We are looking for a crystal with a density of 4.7 g/cm³, within 0.2 g/cm³, among 10 crystals of space group P-6m2. The density of each candidate is calculated with PBE in the unnamed plane-wave code, one by one.

Each candidate's mean atomic mass is known in advance, as the table shows:

```
candidate  mean atomic mass (u)
MgGe5N                     57.4
SiCl5                      34.2
Rb3Ag                      91.1
B2C                        11.2
W2Cl3                      94.8
Zr2Si3                     53.3
GeP5                       37.9
Ti2TeS                     63.8
FePt3                     160.3
ScAl3F                     29.0
```

Among crystals of space group P-6m2, a higher mean atomic mass has mostly gone together with a higher density in earlier results. That helps decide which candidate to try.

Our first calculation, for B2C, gives 2.8 g/cm³. The result is below the target, so we turn to a crystal with a higher mean atomic mass, namely ScAl3F (29.0 u), which gives 1.6 g/cm³. ScAl3F breaks the rule of thumb. Its result lies further from the target, which shows that the mean atomic mass alone does not decide the outcome. Since the value falls short, we look for a higher mean atomic mass and choose MgGe5N, with 57.4 u. Its result is 5.1 g/cm³. A linear estimate from the last two results points to a mean atomic mass near 54.2 u. Of those still untested, Zr2Si3 is closest at 53.3 u, and it comes out at 4.8 g/cm³. So this is the crystal we set out to find, and it took four runs to get there.